## Choosing among films that contain indium by their surface energies

The task is to find, among 14 films that contain indium, one whose surface energy is 1.02 J/m² to within 0.07 J/m². Each candidate is calculated separately with r2SCAN in the unnamed code.

From earlier calculations we know the mean nearest-neighbour distance of each candidate. These values are collected below.

```
candidate         crystal structure    film  mean nearest-neighbour distance (Å)
AlGaIn4As6(010)                  Cm  18.9 Å                                 2.52
Al2In2PN3(010)                   Cm   7.0 Å                                 1.96
InAu3Sb2(100)                I4/mmm   4.0 Å                                 2.67
ZnInAsSe(11-20)                 R3m   8.3 Å                                 2.48
GaInAs2(11-20)                 P3m1   4.1 Å                                 2.47
Al3InN4(11-20)                 P3m1   4.8 Å                                 1.86
Y2ScInN4(100)                 I-4m2   9.6 Å                                 2.27
YAlInN3(11-20)                 P3m1   4.8 Å                                 2.07
MgGaInO4(11-20)                 R3m   5.0 Å                                 1.94
InAgS2(010)                  Pna2_1  16.3 Å                                 2.47
InCuO2(11-20)                  P3m1   7.0 Å                                 1.96
Al2InN3(11-20)                 P3m1   9.8 Å                                 1.89
In2S3(10-10)                   R-3c   3.8 Å                                 2.47
In4CdSb4S(11-20)                R3m   9.1 Å                                 2.72
```

In films that contain indium, as earlier results show, the surface energy is mostly lower where the mean nearest-neighbour distance is larger. This points to which candidate to take.

Our first choice is MgGaInO4(11-20), and its surface energy is 1.39 J/m². This is too high, so the next candidate should have a larger mean nearest-neighbour distance: YAlInN3(11-20), with 2.07 Å. It gives 2.10 J/m². The result for YAlInN3(11-20) moved away from the target, against the rule of thumb, so the mean nearest-neighbour distance is not all that counts. The search continues. Since the value is too high, we choose InAu3Sb2(100), whose mean nearest-neighbour distance is larger, at 2.67 Å. Its result is 0.45 J/m². Since the value is too low, we choose GaInAs2(11-20), whose mean nearest-neighbour distance is smaller, at 2.47 Å. Its result is 0.44 J/m². This runs against the rule of thumb: GaInAs2(11-20) takes us further from the target. Other factors besides the mean nearest-neighbour distance play a part, so the search goes on. Since the value is too low, we choose Y2ScInN4(100), whose mean nearest-neighbour distance is smaller, at 2.27 Å. Its result is 1.03 J/m². Its value matches the target of 1.02 J/m² within the tolerance, and the search stops after five runs.